Out of 13 crystals of three elements, I looked for one with a mean nearest-neighbour distance of 1.916 Å, within 0.030 Å. Each candidate was calculated in turn using PBEsol in GPAW 26.7.0.

Below is a table of the candidates with their mean atomic mass, which is already known.

\begin{tabular}{lrr}
\hline
candidate & structure & mean atomic mass (u) \\
\hline
CsCaF3 & cubic perovskite & 46.00 \\
WMoSi4 & P2 & 65.36 \\
Ga3InSb4 & P3m1 & 101.38 \\
Fe2ReSi & Heusler & 81.50 \\
CrMoB4 & Immm & 31.86 \\
InAlSb2 & I-42d & 96.33 \\
CoPtGe & half-Heusler & 108.88 \\
NaCuI2 & R-3m & 85.08 \\
NaAsF6 & Fm-3m & 26.49 \\
RbFe2As2 & I4/mmm & 69.40 \\
Y3InN & Pm-3m & 79.11 \\
NiPtS2 & P-3m1 & 79.47 \\
W3Mo5N8 & P-6m2 & 71.46 \\
\hline
\end{tabular}

For crystals of three elements, earlier results suggest that a higher mean atomic mass usually goes with a larger mean nearest-neighbour distance. This trend helped to decide which candidate to try next. The search started with InAlSb2, giving a mean nearest-neighbour distance of 2.701 Å. Since the result is too high, I moved to NaAsF6, whose mean atomic mass is lower at 26.49 u, and this gives 1.827 Å. A linear estimate based on the last two results suggests a mean atomic mass of about 33.60 u. Of the remaining crystals, CrMoB4 (31.86 u) lies nearest to this, and its result is 1.927 Å. The result is within the tolerance of the target, which means this is the crystal being looked for. The search took three runs.